# Transverse speed of sound as the selection criterion among crystals that contain indium

The target was a transverse speed of sound of 2.066 km/s, within 0.050 km/s, among 11 crystals that contain indium. Calculations used SevenNet-l3i5 in SevenNet, one candidate at a time.

Values of mean nearest-neighbour distance for all candidates were available from earlier calculations and are tabulated below.

| candidate | mean nearest-neighbour distance (Å) |
|---|---|
| Nb6InSn (P-4m2) | 2.732 |
| In3Sb2P (Pmm2) | 2.722 |
| ZnGaInTe4 (I-4) | 2.707 |
| AlGaIn2S6 (P-6m2) | 2.463 |
| Zn2GaIn3O8 (Cm) | 2.029 |
| Sc2GaInO6 (P-3m1) | 2.088 |
| La3InO (Pm-3m) | 2.769 |
| MgHfInC (P-6m2) | 2.484 |
| LiMg2In2Ni3 (P-4m2) | 2.687 |
| AlIn3Bi2P2 (R3m) | 2.694 |
| Ga4In4SbAs6P (Pm) | 2.548 |

For crystals that contain indium, earlier results indicated that the transverse speed of sound was mostly lower when the mean nearest-neighbour distance was larger. Candidates were picked on that basis. Candidate 1, ZnGaInTe4, gave a transverse speed of sound of 1.674 km/s. The result lay below the target. The next candidate, MgHfInC, had a smaller mean nearest-neighbour distance (2.484 Å) and gave 2.064 km/s. This was the crystal sought, and the search for 2.066 km/s ended after two runs.